**H4SeCN2 (P2_12_12): setting the volume per atom with the pressure**

At what pressure does the volume per atom of H4SeCN2 (P2_12_12) come to 10.444 Å³, within 0.090 Å³? Calculations with rVV10 in the unnamed plane-wave code answer this. The available settings are limited to 0, 1, 2 and 3 GPa.

Starting at 0 GPa, the result is 11.762 Å³. Our current value is too high, and pressure lowers the volume per atom. The search therefore moves to 2 GPa, which gives 10.445 Å³. The result falls within the tolerance, so the search is finished after two runs.